Using SevenNet-0 in SevenNet, we will calculate the mean nearest-neighbour distance of 12 crystals that contain oxygen one by one until we find one at 2.1961 Å, allowing a deviation of 0.0200 Å. We already know the mean atomic mass of all candidates. It is listed below.

\begin{tabular}{lrr}
\hline
candidate & structure & mean atomic mass (u) \\
\hline
Si2SbAs3O14 & P3 & 31 \\
LuAl2FeO6 & R32 & 38 \\
TiTaPb2O6 & Fm-3m & 74 \\
ZrHf2GeO8 & Amm2 & 54 \\
TiRuPb2O6 & Pmm2 & 66 \\
SrLaAgTeO6 & F-43m & 56 \\
HfNbO4 & Cmmm & 56 \\
TiGeO3 & R-3 & 34 \\
SiGe3O8 & P-4m2 & 31 \\
ZrHfNb2O8 & Cm & 49 \\
CdCu2GeO4 & I4mm & 47 \\
BaRu2SnO6 & Imm2 & 55 \\
\hline
\end{tabular}

Here a trend helps: among crystals that contain oxygen, a higher mean atomic mass mostly goes with a larger mean nearest-neighbour distance, according to earlier results. This guides which candidate to try next.

As a first try, LuAl2FeO6 gives 1.9251 Å. Because the result is too low, we choose TiRuPb2O6, whose mean atomic mass of 66 u is higher. Its result is 2.0671 Å. This is too low, so a crystal with a higher mean atomic mass is taken next: TiTaPb2O6, with 74 u. It gives 2.1869 Å. This crystal matches the target, which ends the search after three runs.